Here we look for a crystal with an elastic constant C33 of 416 GPa, within 10 GPa, among 10 crystals of space group P3m1 that contain carbon. One candidate at a time is calculated with PET-MAD-S 1.6 using UPET.

Here is the formation energy of every candidate, taken from earlier calculations:

```
candidate,formation energy (eV/atom)
Si5Sn6C,0.531
Ru2Mo2P3C,-0.220
TaV2Si3C6,-0.149
ZrNbCN,-1.237
HfNbCN,-1.254
Ti3Mo3C2N4,-0.913
TiNbCN,-0.914
Hf2WCN2,-1.009
Hf2TaSi3C6,-0.202
Sn5PbC6,0.855
```

Since earlier results for crystals of space group P3m1 that contain carbon show that a higher formation energy mostly comes with a lower elastic constant C33, the formation energy gives us a hint about where to look.

1. Starting with TiNbCN, the calculation yields 576 GPa.
2. The value lies above the target. A crystal with a higher formation energy is therefore next: Hf2TaSi3C6, whose formation energy is −0.202 eV/atom. It gives 421 GPa.

That value is close enough to the target of 416 GPa, and this crystal is the one the search was after. It took two runs.